Target: a lattice parameter c of 11.97 Å for SrVInO4 (I4mm), within 0.04 Å. Setting: pressure. Method: PET-OMat-S in UPET. Calculations are available only at 0, 2.5, 5 and 7.5 GPa.

The first run, at 0 GPa, gives 12.68 Å. So far the value is too high. The next setting is 5 GPa, chosen because pressure usually shortens the lattice parameters. It gives 12.43 Å. The change was in the right direction but too small. We go further, to 7.5 GPa, and obtain 11.97 Å. The tolerance is met, and the search ends here.